Tuning the shortest interatomic distance of FePt (P4/mmm) by pressure

The shortest interatomic distance of FePt (P4/mmm) is to reach 2.66 Å, within 0.01 Å, by choice of the pressure. Runs use PBE in the unnamed plane-wave code. The available settings are limited to 0, 9, 18 and 30 GPa.

Starting at 0 GPa gives 2.70 Å.

The current value is too high. It is known that pressure usually brings the atoms closer together. The next setting is therefore 9 GPa, giving 2.66 Å.

This meets the target within the tolerance. The search ends after two runs.